## Which of the crystals of two elements has the effective electron mass I want?

The aim is a crystal with an effective electron mass of 0.207 mₑ, within 0.050 mₑ, chosen from 11 crystals of two elements. Candidates are calculated one by one with mBJ in VASP 6.6.1. These values rest on structures that had already been relaxed, using PBEsol rather than the present method. The table below lists the minimum direct gap of every candidate, taken from earlier calculations.

| candidate | minimum direct gap (eV) |
|---|---|
| HfO2 (rutile) | 5.69 |
| Si3N4 (P31c) | 6.17 |
| ZrO2 (Pca2_1) | 4.95 |
| MgSe (zinc blende) | 4.05 |
| Cs2O (R-3m) | 3.42 |
| BeTe (zinc blende) | 4.17 |
| ZnSe (zinc blende) | 2.87 |
| CdSe (wurtzite) | 2.02 |
| InP (wurtzite) | 1.71 |
| Ge3N4 (P31c) | 3.76 |
| Ta2O5 (C2/c) | 4.57 |

Earlier results for crystals of two elements show that those with a larger minimum direct gap mostly have a larger effective electron mass. I use this to guide my choice.

1. The first candidate is HfO2. It gives 0.879 mₑ.
2. Since the value lies above the target, I choose a crystal with a smaller minimum direct gap. This is BeTe (4.17 eV), which gives 0.393 mₑ.
3. Too high, then. I move to Ge3N4, whose minimum direct gap is smaller at 3.76 eV, and get 0.307 mₑ.
4. A straight line through the last two results puts the target at a minimum direct gap of about 3.28 eV. Of the crystals left, Cs2O comes nearest, at 3.42 eV, and it gives 0.517 mₑ.
5. This goes against the rule of thumb: Cs2O takes me further from the target. So the minimum direct gap is not the whole story, and I keep going. Since the value lies above the target, I choose a crystal with a smaller minimum direct gap. This is ZnSe (2.87 eV), which gives 0.191 mₑ.

This is near enough to 0.207 mₑ, and I take this crystal as the one sought.